At which share of Cl replaced by I does the band gap of Cs2SnPbCl6 (P4/mmm) reach 0.816 eV, within 0.030 eV? We answer this with a series of PBE calculations in SIESTA 5.4.2. Because the runs could be performed only at 0, 16.7, 50, 83.3 and 100 %, the search for the wanted value is restricted to these settings.

We begin at 0 %, which yields 1.458 eV. With the first run at a limit of the range and its value too high, the search could move in one direction only. It turned next to 50 %, and the result was 1.033 eV. From the last two runs, a linear estimate puts the target at roughly 76 %. At 83.3 %, the closest setting available, the result is 0.989 eV. The previous step moved toward the target without reaching it, so we continue to 100 %, which yields 0.835 eV. That is close enough to the target of 0.816 eV, and the search is complete after four runs.